Goal: a lattice parameter b of 4.3238 Å for Sn2Pb3S5 (C2/m), within 0.0070 Å, by choice of share of S replaced by Se. The runs are done with r2SCAN in VASP 6.6.1. Only the settings 0, 40, 60, 80 and 100 % are available for runs.

At 60 %, the first calculation yields 4.2597 Å. This is too low, and one run does not show which way to go. A second run at 0 % gives 4.1801 Å.

That step went in the wrong direction. A run at 100 %, on the opposite side, yields 4.3246 Å. This meets the target of 4.3238 Å within the tolerance, and the search stops.